### Search over biaxial strain in its plane for a target minimum direct gap of Pt4SeS7 (single layer)

This section finds the biaxial strain in its plane giving Pt4SeS7 (single layer) a minimum direct gap of 2.65 eV, within 0.01 eV, using HSE06@PBE calculations in GPAW 26.7.0. The calculations use structures previously relaxed with r2SCAN. The permitted settings are 0, +0.5, +1 and +2 %. No other values can be requested.

The first run, at 0 %, gives 2.70 eV.
After the first run, at a boundary setting, the value exceeded the target. The search continues on the one remaining side with +1 %, which yields 2.58 eV.
A linear estimate based on the last two runs gives +0.42 %. The closest available setting is +0.5 %. It yields 2.65 eV.
This is within the tolerance, and the search ends.